We want to find, among 9 films with (11-20) faces that contain arsenic, one with a minimum direct gap of 0.85 eV (within 0.04 eV). Each candidate is calculated in turn using PBEsol in Quantum ESPRESSO. The mean nearest-neighbour distance values below come from earlier calculations, one for each candidate.

```
candidate           crystal structure   film  mean nearest-neighbour distance (Å)
Al3In2As3P2(11-20)                R3m  6.1 Å                                 2.42
Ga2AsP(11-20)                     R3m  7.8 Å                                 2.36
Mg2AsI(11-20)                    P3m1  6.2 Å                                 2.63
GaIn4SbAs4(11-20)                 R3m  6.5 Å                                 2.59
Hg2AsI(11-20)                     R3m  6.8 Å                                 2.59
GaInSbAs(11-20)                   R3m  8.6 Å                                 2.54
Cd2AsBr(11-20)                   P3m1  6.2 Å                                 2.67
PdAs2O6(11-20)                  P-31m  4.9 Å                                 1.80
GaTlAsP(11-20)                   P3m1  8.2 Å                                 2.44
```

For films with (11-20) faces that contain arsenic, earlier results show that those with a larger mean nearest-neighbour distance mostly have a smaller minimum direct gap. That helps decide which candidate to try next.

1. First up is GaTlAsP(11-20), and its minimum direct gap is 0.96 eV.
2. This is too high. Going to a larger mean nearest-neighbour distance leads to GaInSbAs(11-20), at 2.54 Å, which gives 0.84 eV.

So this is the one, and the search ends after two runs.